There are 9 crystals of space group P6_3/mmc to choose from. The aim is a Fermi velocity of 13.075 ×10⁵ m/s, within 0.300 ×10⁵ m/s. Candidates are calculated one after the other with PW91 in FLEUR. A prior relaxation with PBEsol provided the crystal structures. For every candidate, the mean atomic mass is already known. The table lists it.

```json
[
  {"candidate": "CoSi", "mean atomic mass (u)": 43.5},
  {"candidate": "Ni", "mean atomic mass (u)": 58.7},
  {"candidate": "TaC", "mean atomic mass (u)": 96.5},
  {"candidate": "NbC", "mean atomic mass (u)": 52.5},
  {"candidate": "InC", "mean atomic mass (u)": 63.4},
  {"candidate": "Au", "mean atomic mass (u)": 197.0},
  {"candidate": "FeGe", "mean atomic mass (u)": 64.2},
  {"candidate": "Co", "mean atomic mass (u)": 58.9},
  {"candidate": "Cu", "mean atomic mass (u)": 63.5}
]
```

For crystals of space group P6_3/mmc, earlier results indicate that the mean atomic mass and the Fermi velocity tend to rise together. This informs which candidate to try.

The search starts with FeGe, which gives 2.738 ×10⁵ m/s. The value is too low. A higher mean atomic mass is called for, so Au comes next (197.0 u). The result is 13.063 ×10⁵ m/s. This crystal meets the requirement, and the search ends.